## Finding the thickness of a film with (11-20) faces at which NbN (NiAs type) reaches a chosen mean nearest-neighbour distance

For NbN (NiAs type), the task is to find the thickness of a film with (11-20) faces at which the mean nearest-neighbour distance comes to 2.0344 Å, give or take 0.0040 Å. The runs were done with r2SCAN in the unnamed code. One thing to be aware of is that the setting cannot be varied freely. Runs are possible at 4.5, 6, 7.5 and 8.9 Å and at no other values.

At 6 Å, the starting point, the result is 2.0746 Å. This is above the target. With only one point it is not clear in which direction to move, so I tried 8.9 Å next, which gives 2.1177 Å.

Moving this way made things worse. Going back to the other side, at 4.5 Å, gives 2.0344 Å. This result is within the tolerance, which ends the search.